At which biaxial strain in the (100) plane does the volume per atom of Cd3PbSe2S2 (Cm) come to 28.86 Å³, within 0.06 Å³? We determine this with PBEsol in VASP. Calculations are possible at -2, -1, 0, +1 and +2 % and at no intermediate or further settings.

Our first run uses 0 % and returns 28.52 Å³. So far the result is too low, and stretching a crystal usually gives it more volume. The search therefore continues with +1 % and obtains 28.74 Å³. A straight line through the last two runs reaches the target at about +1.5 %. The nearest available setting is +2 %, and it gives 28.90 Å³. This is close enough to the target of 28.86 Å³, which ends the search after three runs.